Calculations with SevenNet-l3i5 in SevenNet serve to find the shear strain between [11-20] and [0001] that brings the mean nearest-neighbour distance of ZrRuAs (P-62m) to 2.623 Å, to within 0.001 Å. Calculations are available only at 0, +1.12, +2.25 and +3.38 %, so the answer must be chosen from these settings.

Starting at +1.12 % gives 2.626 Å. The value is above the target. As a single point gives no direction, the next run is at 0 %, which yields 2.630 Å. A straight line through the two latest results gives about +2.0 % for the target. The nearest available setting, +2.25 %, yields 2.622 Å. The target is reached at +2.25 %, where the value is 2.622 Å. In all, three runs were needed.